The aim of this search is to find which of 15 films with (111) faces has a surface energy of 0.77 J/m², within 0.06 J/m². The surface energy is calculated for one candidate at a time with SevenNet-0 in SevenNet 0.13.0. For each candidate, the mean nearest-neighbour distance has been determined in earlier calculations. These values are as follows.

```
candidate   crystal structure    film  mean nearest-neighbour distance (Å)
AlPt3(111)         Cu3Au type   4.5 Å                               2.5983
MgCd3(111)         Cu3Au type  10.3 Å                               3.1291
PdSe2(111)               Pa-3   7.3 Å                               2.4557
InAg3(111)         Cu3Au type   9.8 Å                               2.9745
CoCu3(111)         Cu3Au type   4.1 Å                               2.5352
Cu2O(111)               Pn-3m   5.0 Å                               1.8471
SrCa3(111)         Cu3Au type  12.9 Å                               3.9012
CeB6(111)               Pm-3m   9.5 Å                               1.7867
Ru(111)                   fcc   6.5 Å                               2.5779
SrBi3(111)         Cu3Au type  11.5 Å                               3.3954
NiSi2(111)           fluorite   9.4 Å                               2.3267
BaF2(111)            fluorite   3.6 Å                               2.6967
Mg3Pd(111)         Cu3Au type  12.0 Å                               2.8406
FeNi3(111)         Cu3Au type   6.0 Å                               2.4629
CeO2(111)            fluorite   6.3 Å                               2.3135
```

Within films with (111) faces, earlier results suggest that the surface energy is mostly lower where the mean nearest-neighbour distance is larger. The candidates are chosen with this in mind.

The first candidate is Mg3Pd(111), whose surface energy comes out as 0.68 J/m².

Since the value falls short of the target, the next candidate was chosen with a smaller mean nearest-neighbour distance. This is BaF2(111), at 2.6967 Å, and the result was 0.32 J/m².

The result for BaF2(111) moved away from the target, contrary to the rule of thumb, which indicates that mean nearest-neighbour distance is not the only factor. The search continues. As the value is too low, the search moved to a smaller mean nearest-neighbour distance, taking NiSi2(111) (2.3267 Å). The outcome was 0.80 J/m².

NiSi2(111), with a result of 0.80 J/m², fulfils the target, and the search is complete.